### Finding the biaxial strain in the (0001) plane that gives TiMoS4 (P-3m1) a chosen mean nearest-neighbour distance

At which biaxial strain in the (0001) plane does the mean nearest-neighbour distance of TiMoS4 (P-3m1) reach 2.4189 Å, within 0.0020 Å? Calculations with PBE+D3(BJ) in VASP 6.6.1 answer this. Calculations are available only at the following settings: -1.5, 0, +1.5 and +3 %.

A first run at 0 % yields 2.4075 Å. The value so far is too low. Since stretching a crystal usually moves its atoms apart, the next setting should lie on the side this indicates, so we try +1.5 %. It gives 2.4203 Å. The result lies within the tolerance, so no further runs are needed.